Task: find the biaxial strain in the (001) plane at which AlMo3 (Pm-3n) has a strain normal to the plane of 1.344 %, within 0.100 %. The runs use PBEsol in GPAW. The choice of setting is limited to -2.4, -1.2, +1.2 and +2.4 %.

The calculation at +1.2 % comes first. It gives -0.643 %. The current value is too low. Physics tells us that a crystal that is stretched in a plane usually gets thinner across it. This points to -2.4 %, which gives 1.379 %. The result is close enough to 1.344 %. The search ends after two runs. Exactly 1.344 % would follow at about -2.34 %, by interpolation between the runs.